Target for this search: a density of 6.48 g/cm³, within 0.20 g/cm³, among 12 crystals of space group Pm that contain oxygen. The candidates are calculated one by one with rev-vdW-DF2 in VASP. For all candidates, the mean atomic mass is available in advance. The values are as follows.

| candidate | mean atomic mass (u) |
|---|---|
| Mo4Te3Se3SO | 88 |
| WMoBr4O4 | 66 |
| Mg2ZnGe3O6 | 36 |
| SnPb3O4 | 101 |
| CuSnO2 | 54 |
| Cr2ReMoO12 | 36 |
| TaMoO4 | 57 |
| Mo3TeO12 | 38 |
| WSiBi2O8 | 63 |
| Cu2C2SN2O | 28 |
| Mg2CdSn5O8 | 55 |
| MoSiAs2O8 | 33 |

In earlier work on crystals of space group Pm that contain oxygen, crystals with a higher mean atomic mass have mostly shown a higher density. The next candidate is chosen with this in mind. For TaMoO4, the first candidate, the calculation gave 7.89 g/cm³. Too high. Following the rule of thumb, Mo3TeO12 was chosen next for its lower mean atomic mass of 38 u, and it gave 5.03 g/cm³. The straight line through the two latest results met the target at a mean atomic mass of about 48 u, and CuSnO2, at 54 u, was the nearest candidate left. It gave 6.42 g/cm³. The result matches the target of 6.48 g/cm³, so this is the crystal that was looked for. The search took three runs.